Which of the 12 crystals of space group P422 reaches a density of 16.04 g/cm³, within 0.20 g/cm³, follows from calculations with PBEsol in VASP 6.6.1, run for one candidate at a time. For every candidate, the mean atomic mass is already known and appears in the table.

| candidate | mean atomic mass (u) |
|---|---|
| ZrVS8 | 39.9 |
| Cr8B3C | 38.4 |
| CoCuW8Si2 | 137.4 |
| HfTi2VO8 | 37.8 |
| ZrHfTi2S8 | 51.8 |
| Na4SrCaV8O24 | 26.6 |
| ZrHfTi2Se8 | 83.1 |
| ZrHfTi2O8 | 41.1 |
| In8Cu2AgAu | 112.5 |
| In8CoCuPd2 | 104.5 |
| Zn2Al8NiCu | 39.1 |
| Al8CoCu2Rh | 42.1 |

The search relies on a trend from earlier results for crystals of space group P422: where the mean atomic mass is higher, the density is mostly higher as well.

The first result, for Cr8B3C, is 7.08 g/cm³. The value is too low, so In8Cu2AgAu, with a higher mean atomic mass of 112.5 u, comes next and gives 9.13 g/cm³. Since the value lies below the target, the search picks CoCuW8Si2, whose mean atomic mass of 137.4 u is higher. It gives 16.12 g/cm³. With this match, the search concludes after three runs.